The task is to find the share of Te replaced by As that brings the maximum gap near the Fermi level of Sb2Te2Se (sheet) to 0.84 eV, within 0.01 eV, with PBE+D3(BJ) calculations in CP2K. Runs could be performed at 0, 7.14, 12.5 and 25 % and at no other settings.

The initial run at 0 % yields 0.88 eV. The value from the first run, made at an extreme setting, exceeds the target. With the search thus confined to one side, 12.5 % follows and gives 0.80 eV. A linear estimate from the last two runs puts the target near 6.3 %. The closest setting available is 7.14 %, which gives 0.83 eV. The result meets the target of 0.84 eV within the tolerance, so the search stops here.

All runs are collected in the table below, in chronological order.

| share replaced (%) | max. gap near the Fermi level (eV) |
|---|---|
| 0 | 0.88 |
| 12.5 | 0.80 |
| 7.14 | 0.83 |